This search looks for a density of 3.7 g/cm³, within 0.1 g/cm³, among 8 crystals of two elements. Each candidate is calculated in turn with LDA in SIESTA.

We list the candidates together with their known mean atomic masses.

```
candidate	structure	mean atomic mass (u)
Ag3Pt	Pmmm	130
MgO	P6_3mc	20
SnF2	fluorite	52
Al2Co	P4/mmm	38
Si3Ge	Pmma	39
AlAs	zinc blende	51
Si3Ge	P3m1	39
ZrSe2	P4_2/nmc	83
```

Among crystals of two elements, those with a higher mean atomic mass mostly have a higher density, according to earlier results. The search uses this trend. Si3Ge (Pmma) is calculated first. The result is 3.2 g/cm³. The result is too low. We therefore pick a crystal with a higher mean atomic mass: AlAs, at 51 u. It gives 3.7 g/cm³. The search is complete after two runs, as this crystal meets the target within the tolerance.